The aim is to find, among 8 crystals that contain magnesium, one with an effective hole mass of 2.460 mₑ to within 0.030 mₑ. Candidates are calculated one after another using LDA in CP2K. Values of the minimum direct gap, taken from earlier calculations, are shown for every candidate in the table.

| candidate | structure | minimum direct gap (eV) |
|---|---|---|
| CaMg2Sb2 | P-3m1 | 1.3 |
| MgZnCd2S4 | R3m | 1.4 |
| Mg5TeS4 | I4/m | 1.9 |
| MgZnSe2 | P3m1 | 1.5 |
| MgScGaSnN4 | Pm | 1.4 |
| Mg5ZnSeS5 | P2 | 2.7 |
| MgTiO3 | C2/m | 3.9 |
| CsMgBr3 | P6_3/mmc | 3.9 |

Guided by earlier results for crystals that contain magnesium, in which a larger minimum direct gap mostly came with a larger effective hole mass, the search picks its candidates accordingly. Calculation begins with MgZnCd2S4, which gives 0.357 mₑ. Because the last result is too low, MgTiO3 is chosen next for its larger minimum direct gap, 3.9 eV. It yields 2.439 mₑ. The search concludes with MgTiO3, whose value of 2.439 mₑ meets the target.